The question is this. At which strain along [100] under uniaxial stress does the volume per atom of W2Si3Ge (C2/m) reach 13.880 Å³, within 0.007 Å³? Calculations with PBEsol in GPAW 26.7.0 will answer it. Only the settings 0, +0.5, +1 and +1.5 % can be computed. Values between them are not available.

The first setting is +0.5 %. It gives 13.835 Å³. The current value is too low. We recall that stretching a crystal usually gives it more volume. This points to +1.5 % as the next setting, and the calculation gives 13.928 Å³.

Drawing a straight line through the last two points, we expect the target near +0.98 %. The run at +1 %, the nearest setting, gives 13.881 Å³. This lies within the tolerance of the target, so the search ends.